Among 9 crystals that contain lead, I look for one with a formation energy of -2.47 eV/atom, within 0.10 eV/atom, calculating one candidate at a time with PW91 in SIESTA.

The table below lists the mean atomic mass of each candidate, which is already known.

```
candidate           mean atomic mass (u)
ZrTiPb2O6 (P4mm)                      65
Pb6Se5S (C2/m)                       139
SrSi2Pb2 (P-3m1)                     112
Ge2PbC (P-6m2)                        91
SrTi2PbO6 (P4/mmm)                    49
La2AgAu4Pb (R-3m)                    173
Sr2TiPbO6 (P4/mmm)                    53
Ba3PbS2O10 (Cm)                       53
Li2MgPb (P6_3/mmc)                    61
```

I let earlier results for crystals that contain lead guide the choice. In those, the formation energy is mostly higher where the mean atomic mass is higher.

1. Ge2PbC goes first, at 0.68 eV/atom.
2. The value is too high. Next is Sr2TiPbO6, with a lower mean atomic mass of 53 u, and it gives -2.44 eV/atom.

This meets the target -2.47 eV/atom within the tolerance, and the search ends with this crystal.